### Locating the wanted volume per atom among crystals that contain tellurium

The search covers 11 crystals that contain tellurium and looks for a volume per atom of 30.7 Å³ within 0.5 Å³. Each candidate is calculated in turn with SevenNet-l3i5 in SevenNet.

The mean atomic mass is available for all candidates beforehand:

```
candidate	mean atomic mass (u)
CdTe (zinc blende)	120.0
Ba2MgTeO6 (Fm-3m)	52.3
Cd5Te2SeS2 (I-4m2)	96.0
AlInCdTe4 (I-4)	109.2
InSbTe3 (Cc)	123.9
HgPbTe2 (P3m1)	165.7
GeSb2Te4 (R-3m)	118.1
GeSb2Te4 (I-4m2)	118.1
AlAgTeS (I2_12_12_1)	73.6
NaLiTe2 (P6_3/mmc)	71.3
ZnCdTeSe (P3m1)	96.1
```

The choice is guided by earlier results for crystals that contain tellurium: a higher mean atomic mass there mostly comes with a larger volume per atom.

The search starts with Ba2MgTeO6, whose volume per atom comes out as 14.0 Å³. To raise the result, InSbTe3 is tried, with a higher mean atomic mass of 123.9 u. It gives 38.6 Å³. A straight line through the last two results puts the target at a mean atomic mass of about 100.9 u. Of the remaining candidates, ZnCdTeSe comes nearest (96.1 u) and gives 29.8 Å³. This is too low, so the next candidate has a higher mean atomic mass: GeSb2Te4 (R-3m), with 118.1 u. It gives 30.6 Å³. This crystal is the one sought, and the search ends.